Mg5ZnO6 (C2/m): setting the volume per atom by means of the share of Mg replaced by Cd

A search was made for the share of Mg replaced by Cd at which the volume per atom of Mg5ZnO6 (C2/m) equals 13.50 Å³ to within 0.20 Å³, using revPBE as implemented in SIESTA 5.4.2. Calculations are available only at 0, 40, 60, 80 and 100 %, so the search is confined to these settings.

At 60 %, the initial run yields 12.01 Å³. The result lies below the target. To find out which way to go, a further run at 100 % was performed, which gives 13.37 Å³. This is close enough to the target of 13.50 Å³, and the search ended after two runs.